### Matching a target electronic permittivity within crystals of four elements

To find a crystal among 10 crystals of four elements with an electronic permittivity of 8.4 to within 0.2, sequential PBE calculations were carried out in VASP 6.6.1.

Prior calculations supplied the band gap for the candidates, which is tabulated as follows.

| candidate | structure | band gap (eV) |
|---|---|---|
| Li2MgC2O6 | R-3 | 4.56 |
| RbNaTiF6 | F-43m | 4.76 |
| Mg3TeSeS | P3m1 | 1.45 |
| ScInSi2O7 | C2 | 3.48 |
| LaLuAl2O6 | I-42m | 3.91 |
| CdPbTeSe | Pmm2 | 0.49 |
| SrCaTi2O6 | I-42m | 2.14 |
| Ba2LaNbO6 | Fm-3m | 3.08 |
| Sc2SnPbO6 | R-3 | 3.04 |
| Al3GaAs2P2 | Pm | 1.49 |

Among crystals of four elements, a larger band gap had mostly gone with a lower electronic permittivity in earlier results, and this was used to select the next candidate.

The first candidate was SrCaTi2O6, with a calculated electronic permittivity of 6.3. Since the value fell short of the target, the next candidate was chosen with a smaller band gap. The calculation for CdPbTeSe (0.49 eV) yielded 8.3. The result met the target of 8.4 within the tolerance, and this crystal was taken as the one sought.